**Finding the pressure that gives Al3Pt2 (P-3m1) a wanted lattice parameter c**

Question: what pressure gives Al3Pt2 (P-3m1) a lattice parameter c of 5.138 Å, within 0.006 Å? Runs at several settings with r2SCAN in GPAW 26.7.0 answer it. The calculations are limited to 0, 4, 8, 12 and 16 GPa, and no other settings are possible.

The first run, at 0 GPa, gives 5.206 Å.

So far the result is too high. From physics we know that pressure usually shortens the lattice parameters. Following that, the next run is at 4 GPa, which gives 5.171 Å.

Drawing a straight line through the last two points puts the target near 7.8 GPa. We run at 8 GPa, the closest setting, and get 5.139 Å.

With this, the target 5.138 Å is met within the tolerance. The search is complete.